### Biaxial strain in the (11-20) plane as a means of setting the volume per atom of TaNbC2 (P-6m2)

The aim is to identify the biaxial strain in the (11-20) plane for which TaNbC2 (P-6m2) exhibits a volume per atom of 12.04 Å³ within 0.04 Å³. The calculations employ PBE as implemented in VASP 6.6.1. The set of settings at which runs were possible comprises -2.4, -1.2, 0, +1.2 and +2.4 % and no others.

The search starts at 0 % and returns 11.63 Å³. The value obtained so far is too low. Since stretching a crystal usually gives it more volume, the next run used +1.2 %, which gave 11.82 Å³. A linear estimate from the last two runs gives about +2.6 %. The nearest setting that can be used is +2.4 %, yielding 12.02 Å³. This meets the target: at +2.4 %, the value is 12.02 Å³, after three runs in total.